The task is to determine the thickness of a film with (11-20) faces at which the surface energy of Ti2BrN (P-6m2) reaches 0.40 J/m², within 0.01 J/m². This is addressed by calculations with PBE in GPAW. Only the following settings can be evaluated: 4.6, 6.2, 7.7 and 9.3 Å.

The starting point is 4.6 Å. The result there is 0.55 J/m².

The opening run was placed at the end of the range and returned a value above the target. This leaves candidate settings on one side only. The run at 7.7 Å follows and yields 0.40 J/m². The result agrees with the target of 0.40 J/m² within the tolerance, so no further runs are needed.